Goal: find, among 11 crystals that contain palladium, a crystal whose bulk modulus is 115 GPa give or take 5 GPa. Method: MACE-MPA-0, code: MACE, one crystal per run.

For each candidate, the volume per atom is known from earlier calculations and is given in the following table.

| candidate | volume per atom (Å³) |
|---|---|
| Fe2NiPdB4 (Pm) | 8.506 |
| Pd4SiGe3 (I4mm) | 15.497 |
| NiPdGe2 (P4mm) | 14.759 |
| V3Cd8Pd (P4/mmm) | 19.154 |
| MnFe2CoPd8 (Pmm2) | 14.632 |
| Fe2Ni4PdPt (Pmm2) | 12.478 |
| Ni2Pd2Pt3 (R3m) | 14.476 |
| Cu2AgPd3Sn2 (Pm) | 16.300 |
| Zn4Ni2PdPt (Pmmm) | 13.387 |
| Ag2PdSn (F-43m) | 18.258 |
| Co2Ni2PdPt3 (P4mm) | 13.439 |

Among crystals that contain palladium, a larger volume per atom mostly goes with a lower bulk modulus, according to earlier results. This tells us where to look first.

We start with Fe2Ni4PdPt, which gives 200 GPa. Too high. The next candidate is Cu2AgPd3Sn2, with a larger volume per atom of 16.300 Å³, and it gives 104 GPa. Drawing a straight line through the last two points, we expect the target near a volume per atom of 15.862 Å³. So we take Pd4SiGe3 (15.497 Å³) and get 112 GPa. This is close enough to the target of 115 GPa, and the search ends with this crystal after three runs.